At which strain along [0001] under uniaxial stress does CaMgCuS3 (P-6) have a volume per atom of 21.302 Å³, within 0.020 Å³? We answer this question with PBE calculations in VASP. For this question, the available settings are 0, +1, +2 and +3 %, and we cannot compute any values in between.

The search starts at 0 %, where the result is 21.019 Å³. So far the result is too low. We know that stretching a crystal usually gives it more volume. This points to +1 %, which yields 21.164 Å³. A straight line through the last two runs reaches the target at about +2.0 %. The nearest available setting is +2 %, which gives 21.312 Å³. This meets the target of 21.302 Å³ within the tolerance, and the search finishes after three runs.